**Screening crystals of space group C222 that contain silicon by shear modulus**

Which of the 10 crystals of space group C222 that contain silicon has a shear modulus of 105.8 GPa, within 2.0 GPa, is found by calculating candidates in turn with PET-MAD-S 1.6 in UPET.

From earlier calculations, the mean nearest-neighbour distance of every candidate is known. The values are:

```
candidate      mean nearest-neighbour distance (Å)
SiGeSn2                                     2.7932
Ti2TaVSi8                                   2.4989
HfTi3Si8                                    2.5506
HfNb3Si8                                    2.5712
TiV2Si6                                     2.4797
Ta2NbSi6                                    2.5616
TiTa2Si6                                    2.5474
Zr2TiWSi8                                   2.5825
HfTi2TaSi4Ge4                               2.5921
TiNb2Si6                                    2.5515
```

Within crystals of space group C222 that contain silicon, earlier results show that candidates with a larger mean nearest-neighbour distance mostly have a lower shear modulus. The next candidate is chosen accordingly.

First candidate: TiTa2Si6, with 133.6 GPa. Too high. Next is a crystal with a larger mean nearest-neighbour distance, namely HfTi2TaSi4Ge4 (2.5921 Å), which gives 93.7 GPa. Fitting a straight line to the last two results gives a mean nearest-neighbour distance of roughly 2.5785 Å. Of those left, Zr2TiWSi8 (2.5825 Å) is nearest, and its value is 104.4 GPa. With 104.4 GPa, Zr2TiWSi8 fulfils the condition after three runs.